The aim is to find the biaxial strain in the (001) plane that brings the volume per atom of TaNbO5 (P2/m) to 17.1 Å³, within 0.1 Å³. This is done by a sequence of calculations with PET-MAD-S 1.6 in UPET. The settings open to calculation are restricted to -2.4, -1.2, 0, +1.2 and +2.4 %.

The first run, at 0 %, gives 17.9 Å³.

The value obtained so far is too high. Since stretching a crystal usually gives it more volume, the next run is made at -2.4 %, which gives 17.1 Å³.

With this result the target of 17.1 Å³ is reached within the tolerance, and the search is ended.